## Dependence of the volume per atom of Al2B3PN4 (Cm) on the pressure

The question is at which pressure the volume per atom of Al2B3PN4 (Cm) reaches 10.076 Å³, within 0.040 Å³. Calculations with LDA in CP2K provide the answer. Calculations are available only at 0, 1.5, 3, 4.5 and 6 GPa, so the search is confined to these settings.

The search begins at 0 GPa, where the value is 10.714 Å³. It is known that pressure lowers the volume per atom. As the result so far was too high, the search continued with 3 GPa, yielding 10.261 Å³. A straight line through the last two results reaches the target at about 4.2 GPa. The nearest available setting is 4.5 GPa, which gives 10.070 Å³. This is close enough to the target of 10.076 Å³, and the search ended after three runs.

A summary of every run described above, listed in chronological order, is provided in the table below.

```
pressure (GPa)  volume per atom (Å³)
0                             10.714
3                             10.261
4.5                           10.070
```